Which of 10 films that contain lithium has an electron affinity of 3.07 eV, within 0.10 eV? To find out, we calculate the electron affinity of one candidate after another with HSE06@PBE in GPAW. Before these calculations, all structures were relaxed with PBE.

Previous calculations have established the band gap of each candidate. These values are collected here.

```
candidate         crystal structure    film  band gap (eV)
Li2TaSbO6(11-20)                R-3  10.4 Å           3.96
LiHF2(11-20)                   R-3m   6.1 Å           9.66
Li2O(110)              antifluorite   4.9 Å           4.42
Li4CdP2(11-20)                 R-3m   8.7 Å           1.63
LiCl(110)                 rock salt  14.6 Å           6.43
NaLiC2(100)                    Imm2   4.1 Å           4.85
LiInTe2(110)                  I-42d  11.5 Å           2.36
Li2NbSbO6(11-20)                R-3  10.4 Å           3.93
LiNO2(110)                     Imm2  13.9 Å           4.02
LiGaS2(11-20)                   R3m   7.2 Å           4.03
```

Since earlier results for films that contain lithium show that a larger band gap mostly goes with a smaller electron affinity, the band gap serves as a guide in this search.

We start with Li2TaSbO6(11-20), which gives 4.46 eV.

Since the value is too high, the next candidate is LiCl(110), with a larger band gap of 6.43 eV. Its result is 1.36 eV.

From a linear estimate through the last two results, the target lies near a band gap of 5.07 eV. The closest remaining candidate is NaLiC2(100), at 4.85 eV, which gives 0.78 eV.

Against expectation, the result for NaLiC2(100) is further off. The band gap is only a rough guide, and the search proceeds. To bring the value up, we go to a smaller band gap. The candidate LiNO2(110), at 4.02 eV, gives 3.55 eV.

A straight line through the last two results places the target at a band gap of about 4.16 eV. The closest remaining candidate is LiGaS2(11-20) (4.03 eV), which gives 3.09 eV.

This is the crystal that was looked for, so the search ends here.